**Dependence of the volume per atom of AlCu (CsCl type) on pressure**

Calculations with PET-OMAD-S in UPET are used to identify the pressure that brings the volume per atom of AlCu (CsCl type) to 12.50 Å³, within 0.04 Å³. Calculations can be performed only at the following settings: 0, 2, 4, 6 and 8 GPa.

An initial calculation at 0 GPa yields 12.90 Å³. It is known that pressure lowers the volume per atom. As the value at this stage is too high, the search proceeds to 2 GPa, which gives 12.70 Å³.

According to a linear estimate from the last two runs, the target lies at about 4.0 GPa. The calculation is carried out at 4 GPa, the nearest available setting, and produces 12.51 Å³. This value lies within the tolerance, and the search concludes.